**Adjustment of thickness of a film with (110) faces to reach a set electron affinity for SnS2 (I-42d)**

The aim was to find the thickness of a film with (110) faces at which the electron affinity of SnS2 (I-42d) reached 5.104 eV, within 0.006 eV. This was determined by calculations with PBE in CP2K. The runs were restricted to the following settings: 8.7, 10.9, 13 and 15.2 Å.

The first run, at 15.2 Å, gave 5.131 eV. At the outermost setting, the first run had returned a value above the target. The search continued on the one remaining side with 10.9 Å, which gave 5.067 eV.

The results at 10.9 Å and 15.2 Å fell on either side of the target, so 13 Å, between them, was chosen next. The result was 5.103 eV. The result lay within the tolerance around the target of 5.104 eV, so no further run was made.